## Crystals of three elements: selection by effective electron mass

Among 11 crystals of three elements, one is sought whose effective electron mass lies within 0.1 mₑ of 0.4 mₑ. The effective electron mass is obtained candidate by candidate from PBEsol calculations in VASP 6.6.1. The minimum direct gap of each candidate is known from earlier calculations and is listed below.

```
candidate	structure	minimum direct gap (eV)
Ag3Br2Cl	P-6m2	0.68
FePCl	Pmn2_1	0.58
BaLi4P2	I4_1/amd	1.30
SrCaO2	P-6m2	3.29
CdSn3O4	P3m1	0.69
MgWO4	I4_1/amd	4.36
Pb7Bi4Se13	C2/m	0.40
LiAuS2	Pnnm	1.40
ScNbO4	P2/c	3.57
SiSn6O8	F-43m	1.60
Ba3Y2S6	I4/mmm	1.54
```

Within crystals of three elements, earlier work shows that a larger effective electron mass is mostly found together with a larger minimum direct gap, and candidates are chosen accordingly.

Starting with Ag3Br2Cl, one obtains 0.2 mₑ. With the result below the target, BaLi4P2 follows, having a minimum direct gap of 1.30 eV, which is larger. Its result is 0.7 mₑ. The straight line through the two most recent results meets the target at a minimum direct gap of about 0.93 eV. Nearest of the rest is CdSn3O4, at 0.69 eV, with a result of 0.4 mₑ. That result is within the tolerance, and this crystal is therefore the one sought.